The aim of this search is to find the pressure at which the volume per atom of YNi2Si2 (I4/mmm) reaches 14.55 Å³, within 0.03 Å³. Each run is a PBEsol calculation in VASP. Only the settings 0, 2, 4, 6 and 8 GPa can be computed.

Starting at 8 GPa, the calculation returns 13.87 Å³.

The next setting follows from the fact that pressure lowers the volume per atom. Since the value so far is too low, the run is made at 6 GPa, and the result is 14.02 Å³.

A linear estimate from the last two results places the target near -1.1 GPa. The next run is therefore at 0 GPa, the closest setting available, and it gives 14.56 Å³.

This result is within the tolerance, so the search ends here.